We want to find the pressure that brings the lattice parameter c of BaTiSO2 (P4/mmm) to 4.676 Å, give or take 0.006 Å, using PBEsol in GPAW. Runs can be done at 0, 2.5, 5 and 7.5 GPa, but not at any setting in between or beyond.

At 0 GPa, the first result is 4.761 Å. The value we have is too high, and we know that pressure usually shortens the lattice parameters. That points us to 2.5 GPa. This run gives 4.717 Å.

A straight line through the last two runs reaches the target at about 4.8 GPa. The nearest available setting is 5 GPa, which gives 4.678 Å. The run at 5 GPa gives 4.678 Å, which meets the target, so we stop after three runs.

Here is the full list of runs, kept in the order in which we made them.

| pressure (GPa) | c (Å) |
|---|---|
| 0 | 4.761 |
| 2.5 | 4.717 |
| 5 | 4.678 |